# Tuning the mean nearest-neighbour distance of HfTa3C4 (C2/m) through the biaxial strain in the (100) plane

At which biaxial strain in the (100) plane does HfTa3C4 (C2/m) reach a mean nearest-neighbour distance of 2.253 Å, within 0.002 Å? This is answered with r2SCAN calculations in VASP. Only the settings -2, -1, 0, +1 and +2 % are available for calculation.

Run 1 is at +1 % and gives 2.245 Å. The last result was too low. The relevant physical fact is that stretching a crystal usually moves its atoms apart. Accordingly, +2 % was chosen next. This run gave 2.254 Å.

This result matches the target of 2.253 Å within the tolerance. The search ends here, after two runs. An interpolation between the runs gives about +1.89 % for exactly 2.253 Å.